## Finding the thickness of a film with (110) faces that gives AlSb (zinc blende) the wanted mean nearest-neighbour distance

Calculations with VASP at the PBEsol level are employed to determine the thickness of a film with (110) faces at which the mean nearest-neighbour distance of AlSb (zinc blende) equals 2.6627 Å within 0.0006 Å. Only the settings 4.4, 8.7, 13.1 and 17.4 Å are accessible to the calculations, which restricts the comparison to these points.

The first run, at 13.1 Å, gives 2.6610 Å. The result falls short of the target, but one run alone does not reveal which way to move, so a further calculation at 8.7 Å follows and gives 2.6592 Å.

Reversing direction after a step the wrong way, the search continues at 17.4 Å and obtains 2.6626 Å. The result is therefore close enough to the target, and the search concluded after three runs.